Here the biaxial strain in the (0001) plane is varied until the band gap of Mg2ZnO3 (P-6m2) comes to 1.82 eV, allowing 0.01 eV either way. Each run is an LDA calculation in CP2K 2026.2. All structures used here come from an earlier relaxation with r2SCAN. The set of settings is fixed at -1, -0.5, 0, +0.5 and +1 %, and runs outside that set are not possible.

At 0 % the result is 1.73 eV. The result falls short of the target, but one point gives no direction. A run at −1 % gives 1.82 eV. That is within tolerance of the target, so the search stops here.